To find the biaxial strain in the (100) plane for which the mean nearest-neighbour distance of Co2SiSn (Imm2) equals 2.388 Å within 0.002 Å, we run a series of PBE calculations in VASP. Runs can be carried out at -3, -2, -1 and 0 % but not in between or beyond these settings.

The first run, at -3 %, gives 2.382 Å.

So far the value is too low. Since stretching a crystal usually moves its atoms apart, the next run moves to the side that this points to, with -2 %, and gives 2.392 Å.

No available setting works here. The neighbouring settings -3 % and -2 % bracket the target of 2.388 Å, yet both miss it by more than the tolerance. The closest result comes from -2 %, at 2.392 Å. Drawing a straight line between the two results puts the target at roughly -2.4 %.